Among 10 crystals of space group I4_1/amd, we look for one whose density is 10.9 g/cm³, to within 0.2 g/cm³. Each candidate is calculated in turn with PBEsol, using SIESTA.

For every candidate the mean atomic mass is already known, and the table below lists it.

```json
[
  {"candidate": "TiO2", "mean atomic mass (u)": 26.6},
  {"candidate": "Cu2PbO2", "mean atomic mass (u)": 73.3},
  {"candidate": "HfNbO4", "mean atomic mass (u)": 55.9},
  {"candidate": "Pb", "mean atomic mass (u)": 207.2},
  {"candidate": "CaLi2", "mean atomic mass (u)": 18.0},
  {"candidate": "Si", "mean atomic mass (u)": 28.1},
  {"candidate": "SrSi2", "mean atomic mass (u)": 47.9},
  {"candidate": "Fe2PSe5", "mean atomic mass (u)": 67.2},
  {"candidate": "In", "mean atomic mass (u)": 114.8},
  {"candidate": "Sc2O", "mean atomic mass (u)": 35.3}
]
```

For crystals of space group I4_1/amd, previous results indicate that the mean atomic mass and the density tend to rise together, those with a higher mean atomic mass mostly having a higher density. We use this to pick candidates.

1. For Si, the first candidate, the calculation gives a density of 3.1 g/cm³.
2. Since the value is too low, the next candidate is In, with a higher mean atomic mass of 114.8 u. Its result is 7.1 g/cm³.
3. By a linear estimate the target should lie at a mean atomic mass of about 197.2 u. No remaining candidate is closer than Pb, at 207.2 u, and its result is 10.9 g/cm³.

At 10.9 g/cm³, Pb meets the target of 10.9 g/cm³, so the search is complete.